Finding a crystal with a set defect formation energy among lithium vacancies

The search covers 8 lithium vacancies, looking for a defect formation energy of 4.671 eV within 0.100 eV. I calculated the defect formation energy for one candidate at a time, with SevenNet-l3i5 in SevenNet.

We already have the outward shift of the neighbours of each candidate from previous calculations. They are:

```
candidate   crystal structure                                                                               defect  mean outward shift of neighbours (Å)
Li4Fe3MoP4               Amm2                      Li vacancy (next to 3 Fe, 4 Li, 1 Mo and 5 P), cell of 23 atoms                                 -0.02
Li2TaNbO6                  R3                                           Li vacancy (site 2 of 2), cell of 39 atoms                                  0.11
Li2CuS2                 P-4m2  Li vacancy (site 1 of 2), −1.5% biaxial strain in the (001) plane, cell of 29 atoms                                  0.02
LiCoAs                 P4/nmm                                                         Li vacancy, cell of 23 atoms                                 -0.01
Li4Mg2SiSn               Cmm2                                           Li vacancy (site 1 of 5), cell of 31 atoms                                 -0.34
Li6BrCl5                 P2/m                                           Li vacancy (site 4 of 4), cell of 23 atoms                                  0.09
Li2CdGe2Sn                R3m                                          Li vacancy (10-fold site), cell of 23 atoms                                 -0.03
LiNbO3                    R3c                                                         Li vacancy, cell of 39 atoms                                  0.11
```

A helpful pattern from earlier work on lithium vacancies is that those with a larger outward shift of the neighbours mostly have a higher defect formation energy. We can use that to decide which candidate to try.

The first candidate is the Li vacancy in Li2CuS2, and its defect formation energy comes out at 2.897 eV.

That is too low, so the next candidate should have a larger outward shift of the neighbours: the Li vacancy in Li2TaNbO6, with an outward shift of the neighbours of 0.11 Å. It gives 4.655 eV.

That does it: the Li vacancy in Li2TaNbO6 gives 4.655 eV, within range of 4.671 eV, after two runs in total.